Target: a shear modulus of 82.36 GPa ± 3.00 GPa, sought among 11 crystals of three elements. Each candidate is a separate PET-OMat-S calculation in UPET. Values of volume per atom from earlier calculations are listed for every candidate below.

| candidate | structure | volume per atom (Å³) |
|---|---|---|
| CrMo5N6 | P-3m1 | 9.8 |
| Mg2Re2O7 | Fd-3m | 11.8 |
| ScTaRu2 | Heusler | 16.1 |
| AgPO3 | R-3 | 11.0 |
| Co4WMo | P-6m2 | 12.0 |
| TiNbO4 | I4_1md | 11.6 |
| TaVGe2 | R-3m | 17.0 |
| In4NiCu | P4/mmm | 20.8 |
| V2SiN | P4/mmm | 11.8 |
| NaNbO2 | P6_3/mmc | 11.5 |
| HfGe2Sn | R3m | 29.6 |

Among crystals of three elements, a larger volume per atom has mostly gone with a lower shear modulus in earlier results. The search used this as a guide.

A first calculation for HfGe2Sn returns 8.82 GPa. Too low. Moving to a smaller volume per atom, the search takes TaVGe2, at 17.0 Å³, which returns 41.71 GPa. As the result falls short of the target, the next candidate has a smaller volume per atom. Mg2Re2O7 (11.8 Å³) yields 70.01 GPa. The value is below the target, so CrMo5N6 is chosen for its smaller volume per atom of 9.8 Å³. Its result is 199.26 GPa. Taking the last two results as points on a straight line places the target at a volume per atom near 11.6 Å³. With 11.6 Å³, TiNbO4 is the nearest remaining candidate. It gives 80.40 GPa. This crystal is therefore the one sought, and the search ends here.